### Finding the strain along [010] under uniaxial stress that gives Ga2AsP (Pmc2_1) a chosen volume per atom

Calculations with MACE-MPA-0 in MACE 0.3.16 seek the strain along [010] under uniaxial stress at which the volume per atom of Ga2AsP (Pmc2_1) equals 22.57 Å³, within 0.02 Å³. Runs can be made at 0, +1.2, +2.4 and +3.6 % only.

The first run is made at 0 %. The result is 22.32 Å³.

So far the value was too low. The search moved to +1.2 % because stretching a crystal usually gives it more volume. This run gave 22.45 Å³.

The last two runs define a straight line. It meets the target at about +2.3 %. The next run is at +2.4 %, the nearest setting. The result is 22.57 Å³.

This is within the tolerance, and the search ended.